## Tuning the minimum direct gap of Ba2PbO4 (I4/mmm) through the pressure

To find the pressure at which Ba2PbO4 (I4/mmm) attains a minimum direct gap of 2.610 eV, within 0.050 eV, we performed a series of r2SCAN calculations with VASP. Prior to these calculations, the crystal structures were relaxed with PBE. Since runs are possible only at 0, 5, 10, 15 and 20 GPa, the answer is restricted to these values.

An initial calculation at 0 GPa yields 1.831 eV. The opening run used an extreme setting and fell short of the target. This left settings on only one side to test, so 5 GPa was tried next and yielded 2.103 eV.

Drawing a straight line through the last two points suggests that the target is reached at roughly 14.3 GPa. At the nearest available setting, 15 GPa, the calculation yields 2.583 eV. The result is thus within the tolerance, and the search concluded after three runs in total.